Goal: find the biaxial strain in the (100) plane at which the volume per atom of PdPBr (P2_12_12_1) is 21.682 Å³, give or take 0.020 Å³. The calculations are done with PBE in Quantum ESPRESSO. The available settings are -1.5, -1, -0.5 and 0 %, and no others can be run.

Our first run is at 0 %, with a result of 21.849 Å³. The value so far is too high. Since stretching a crystal usually gives it more volume, the next setting to try is -0.5 %, and it gives 21.696 Å³. This is close enough to 21.682 Å³: -0.5 % gives 21.696 Å³. That makes two runs altogether.